## Finding a crystal with a chosen minimum optical phonon frequency among crystals that contain arsenic

We calculate the minimum optical phonon frequency of 12 crystals that contain arsenic one by one with PBE in VASP until one reaches 16.3 cm⁻¹ within 4.0 cm⁻¹. Earlier calculations give the bulk modulus of each candidate, as the following table lists.

| candidate | bulk modulus (GPa) |
|---|---|
| AlInBiAs (R3m) | 42.9 |
| Ta2AsP (Imm2) | 189.9 |
| TaAs (I4_1md) | 176.2 |
| Al2BAs2P (Imm2) | 85.6 |
| In4As3P (I-42m) | 51.1 |
| Ga4AsP3 (P-43m) | 72.4 |
| AlGaInAs3 (Cm) | 58.4 |
| NiAs2 (Pa-3) | 115.9 |
| NbAs (I4_1md) | 162.6 |
| GaInAs2 (R3m) | 53.1 |
| AlCuAsBr (I2_12_12_1) | 26.6 |
| B4SbAs2P (P-42m) | 127.1 |

Among crystals that contain arsenic, a higher bulk modulus mostly goes with a higher minimum optical phonon frequency, according to earlier results. The search uses this to pick the next candidate. The search starts at B4SbAs2P, whose minimum optical phonon frequency is 158.7 cm⁻¹. We continue with AlCuAsBr, whose bulk modulus is lower at 26.6 GPa, because the last result is too high. This yields 15.1 cm⁻¹. This crystal meets the target of 16.3 cm⁻¹, and the search stops.